# A crystal with the chosen Fermi velocity among crystals that contain zirconium

This entry searches 14 crystals that contain zirconium for one with a Fermi velocity of 4.2 ×10⁵ m/s, allowing 0.3 ×10⁵ m/s. I calculate candidates in turn with LAK, using VASP. Structural relaxation was done beforehand with PBEsol. For all candidates the mean atomic mass is known in advance:

```
candidate  structure  mean atomic mass (u)
ZrMoN2          R-3m                    54
ZrNbN2        P4/mmm                    53
ZrMoN2         P-3m1                    54
ZrWN2          P-3m1                    76
ZrTiN2        P4/mmm                    42
ZrTaC2          R-3m                    74
ZrNb3           Cmmm                    92
ZrTaN2         P-3m1                    75
Zr2CO           R-3m                    53
ZrWC2          P-6m2                    75
ZrN        rock salt                    53
Zr2CN         P4/mmm                    52
ZrCrN2         P-3m1                    43
ZrHfN2        P4/mmm                    74
```

Among crystals that contain zirconium, the mean atomic mass and the Fermi velocity have mostly moved in opposite directions in earlier results: where the mean atomic mass is higher, the Fermi velocity is usually lower. The search uses this as a guide.

I start with ZrTaC2, which gives 8.2 ×10⁵ m/s.

That is too high, so the next candidate should have a higher mean atomic mass: ZrNb3, with 92 u. It gives 3.8 ×10⁵ m/s.

Below target. The next choice is ZrWN2, with a lower mean atomic mass of 76 u, giving 4.0 ×10⁵ m/s.

The search is complete after three runs, since this crystal is the one that was looked for.